Question: at which pressure does the minimum direct gap of AlBN2 (P3m1) reach 7.60 eV, within 0.04 eV? Answered by calculations with PBE0@PBE in GPAW 26.7.0. Structures: relaxed with PBEsol before these calculations. Restriction: the setting is limited to 0, 4, 8 and 16 GPa.

First run, at 16 GPa: 7.69 eV.

Since the first run already sat at an end of the range and came out too high, every remaining candidate lies on one side of it. Next: 4 GPa. Result: 7.34 eV.

The target lies between the results at 4 GPa and 16 GPa, so 8 GPa, between them, is next. It gives 7.49 eV.

No setting meets the target. The neighbouring settings 8 GPa and 16 GPa give results on either side of 7.60 eV, but neither lies within the tolerance. The closer is 16 GPa, with 7.69 eV. Linear interpolation between the two results reaches the target at about 12.4 GPa.